The task is to pick out, from 15 crystals that contain tellurium, a crystal whose transverse speed of sound is 1.745 km/s within 0.050 km/s. Each candidate is calculated in turn with SevenNet-0, using SevenNet.

We already know the mean atomic mass of all the candidates. They are listed here:

```
candidate	structure	mean atomic mass (u)
Mg6TeSeS4	P3m1	40.05
Au2HgSiTe3S	Cm	129.68
Zn2TeSe	P4/mmm	84.33
WTeO6	P4/mmm	50.93
Cd2TeSe	R3m	107.85
Zn5HgTe6	Cm	107.76
CdSn2Te2Se	P3m1	114.00
Mg3Te2Se	I-4m2	67.85
CuAsTe2	R-3m	98.42
Cd2TeSe	P-4m2	107.85
CuPb3Te2Se2	Pm	137.29
LuScTe2	R-3m	118.78
ZnCd3Te4	P-43m	114.13
Cd2SnTe2Se	Imm2	112.95
AlCuTe2	P3m1	86.43
```

For crystals that contain tellurium, earlier results suggest that the mean atomic mass and the transverse speed of sound mostly move in opposite directions: a higher mean atomic mass tends to mean a lower transverse speed of sound. I chose the candidates with this in mind.

The first candidate was Cd2TeSe (P-4m2), with a transverse speed of sound of 1.344 km/s.

Since the result is below the target, I moved to a lower mean atomic mass and took CuAsTe2 (98.42 u), which gave 1.776 km/s.

With 1.776 km/s, CuAsTe2 meets the target of 1.745 km/s. In all, this took two runs.